**The change in volume per atom as a criterion for choosing among point defects in crystals that contain oxygen**

Among 11 point defects in crystals that contain oxygen, one with a change in volume per atom of 9.86 %, within 0.10 %, is wanted. Calculations with PBEsol in the unnamed plane-wave code treat one candidate at a time. The distance to the site's neighbours of each candidate has been calculated before. The table that follows reports these results.

```
candidate  crystal structure                      defect  mean distance to neighbours (Å)
BaMg2P2O8                R-3                    12.5% As                            1.700
SrCu2O3                 Cmmm  Ag-doped, cell of 36 atoms                            2.084
HfTiO4                 F-43m  Er-doped, cell of 24 atoms                            2.042
Ta2O5                   Pmmn                      10% Si                            2.629
MgZnO2                  C2/m  Au-doped, cell of 24 atoms                            2.293
Ca2Ta2O7               Fd-3m   P-doped, cell of 44 atoms                            2.364
BaNiO3                P6_3mc  Ag-doped, cell of 30 atoms                            2.078
MgBi2O6             P4_2/mnm                      25% As                            1.867
LiTi2O4               spinel                    6.25% Cl                            2.422
In2O3                   Ia-3   F-doped, cell of 40 atoms                            2.339
Li2CrO4                 Cmcm                     12.5% V                            1.708
```

Among point defects in crystals that contain oxygen, a larger distance to the site's neighbours has mostly gone with a larger change in volume per atom in earlier results. The search uses this to choose among the candidates.

We begin with P-doped Ca2Ta2O7, which gives 3.03 %.

The next candidate, Ta2O5 with 10% Si, has a larger distance to the site's neighbours of 2.629 Å, since the last result was too low. It gives 9.82 %.

This lies within the tolerance. This crystal is the one that was sought.